Using PBE in VASP, I compute the defect formation energy of one candidate after another among 11 point defects in crystals that contain manganese until one is at 2.27 eV to within 0.10 eV.

Here is the outward shift of the neighbours of each candidate, as known from earlier work:

| candidate | crystal structure | defect | mean outward shift of neighbours (Å) |
|---|---|---|---|
| MgMnF4 | Cmmm | Mg-on-Mn antisite, cell of 24 atoms | −0.09 |
| Li2V3MnO8 | R3m | Li vacancy (6-fold site), cell of 27 atoms | 0.07 |
| MnB2 | P6/mmm | Mn-on-B antisite, cell of 24 atoms | 0.11 |
| MnPt3 | Cu3Au type | Pt-on-Mn antisite, cell of 32 atoms | 0.02 |
| Sc2MnSe4 | spinel | Mn vacancy, cell of 27 atoms | 0.01 |
| MnCrO4 | Cmmm | Mn-on-Cr antisite, cell of 24 atoms | 0.00 |
| CaMn2O4 | C2/c | Mn vacancy (site 1 of 2), cell of 27 atoms | 0.42 |
| Li2NbMn3O8 | C2/m | Li vacancy, cell of 27 atoms | 0.05 |
| CsMnI3 | P6_3/mmc | I vacancy, cell of 29 atoms | 0.40 |
| MnGa2O4 | spinel | Ga vacancy, cell of 27 atoms | 0.24 |
| Mg3MnTe4 | P-4m2 | Mn vacancy, cell of 31 atoms | 0.00 |

Among point defects in crystals that contain manganese, a larger outward shift of the neighbours has mostly gone with a higher defect formation energy in earlier results, so I let that guide the choice.

The first candidate is the Li vacancy in Li2V3MnO8, and its defect formation energy comes out as 3.17 eV. The result is above the target, so I picked the Mn-on-Cr antisite in MnCrO4, with a smaller outward shift of the neighbours of 0.00 Å. Result: 0.54 eV. Linear estimate: outward shift of the neighbours about 0.05 Å. Nearest remaining: the Li vacancy in Li2NbMn3O8, 0.05 Å. Result: 3.01 eV. The linear estimate from the last two results is an outward shift of the neighbours of about 0.04 Å. The closest remaining candidate is the Pt-on-Mn antisite in MnPt3, at 0.02 Å, which gives 2.23 eV. Close enough to 2.27 eV. This is the one.